We search 13 crystals of space group P3m1 that contain oxygen for an elastic constant C44 of 50 GPa, within 2 GPa. The calculations use MACE-MPA-0+D3(BJ) in MACE. One candidate is done at a time.

The table lists the formation energy of each candidate. The values come from earlier calculations.

\begin{tabular}{lr}
\hline
candidate & formation energy (eV/atom) \\
\hline
Mg3BeO4 & -2.726 \\
LaScO3 & -3.578 \\
Mg3Zn2CdO6 & -2.114 \\
La5YO9 & -3.680 \\
MgZnCdO3 & -1.818 \\
MgZn4Cd3O8 & -1.542 \\
GePbCO & -0.194 \\
ScGaO3 & -2.810 \\
La2LuYO6 & -3.696 \\
LuYO3 & -3.806 \\
MgZnCd2O4 & -1.633 \\
YGaO3 & -2.751 \\
Ba2SrTi3O9 & -3.339 \\
\hline
\end{tabular}

Earlier results for crystals of space group P3m1 that contain oxygen show a trend. Those with a higher formation energy mostly have a lower elastic constant C44. This guides the choice.

First candidate: MgZn4Cd3O8, giving 21 GPa.

The last result is too low. So a crystal with a lower formation energy is next: ScGaO3, with −2.810 eV/atom. It gives 39 GPa.

Draw a straight line through the last two results. The target falls at a formation energy of roughly −3.585 eV/atom. Next: LaScO3, with −3.578 eV/atom. It gives 56 GPa.

By a linear estimate the target lies at a formation energy near −3.307 eV/atom. Among those left, Ba2SrTi3O9 is closest (−3.339 eV/atom). Its result: 49 GPa.

Ba2SrTi3O9 gives 49 GPa. This meets the target of 50 GPa. The search took four runs.